Calculations with PET-OMat-S in UPET were used to find which of 15 crystals of space group I4/mmm has a maximum zone-centre phonon frequency without LO shift of 625.2 cm⁻¹, within 50.0 cm⁻¹. We calculated one candidate at a time.

Previous calculations give the mean nearest-neighbour distance of all candidates. They are summarised in the table that follows.

```
candidate  mean nearest-neighbour distance (Å)
VSi2                                    2.5711
NbGe3                                   2.7577
Na2PdI6                                 2.9655
Nb3V2N5                                 2.1306
SrIn2Si2                                2.7942
YC2                                     1.6826
TaNi2                                   2.5954
ZrAl8                                   2.8322
TiCr2Ga5                                2.6295
Zn6SnSe7                                2.6364
LaYB8C4                                 1.7695
YSc4N5                                  2.2323
Nb2MoN3                                 2.1362
Al3Sb                                   2.9001
Nb8Cr                                   2.7862
```

For crystals of space group I4/mmm, earlier results indicate that the maximum zone-centre phonon frequency without LO shift is mostly lower where the mean nearest-neighbour distance is larger. The choice of candidates follows this trend. The first calculation, for TiCr2Ga5, gave 246.6 cm⁻¹. The last result fell short of the target. We therefore moved to a smaller mean nearest-neighbour distance and calculated YSc4N5 (2.2323 Å), obtaining 621.8 cm⁻¹. It is therefore the crystal that was looked for. The search required two runs.